## Which of the crystals that contain tin has the wanted Young's modulus

Among 14 crystals that contain tin, which one has a Young's modulus of 104.10 GPa to within 8.00 GPa? We calculate the Young's modulus with MACE-MPA-0 in MACE, taking one candidate at a time.

The table below lists the volume per atom of each candidate, as known from earlier calculations.

```
candidate,volume per atom (Å³)
Sn3N4 (I-43d),15.491
Ir3SnO8 (Immm),11.526
AgPdSn8 (C222),25.513
ZrSi4Sn3S2O14 (Pm),13.285
MnNi2Sn (Heusler),13.955
PtSn3Te8 (P-3m1),29.818
LiSn2BiO6 (P4/mmm),13.400
Ru4Si3Sn (R3),14.405
Ta3Nb3Sn2 (R32),18.702
MgZnSnO4 (Pmma),12.034
Sn2SO3 (R-3m),17.088
SrHf2SnO6 (P4/mmm),14.198
GeSnTeS (R3m),27.429
CuAu2Pd3Sn2 (Pmm2),17.120
```

For crystals that contain tin, earlier results indicate that the Young's modulus is mostly lower where the volume per atom is larger. The choice of candidates follows this trend. Our first calculation is for Sn2SO3, and the result is 86.43 GPa. To raise the value, the next candidate is Sn3N4, with a smaller volume per atom, namely 15.491 Å³. Its result is 106.33 GPa. This crystal therefore meets the target of 104.10 GPa within the tolerance, and the search ends after two runs.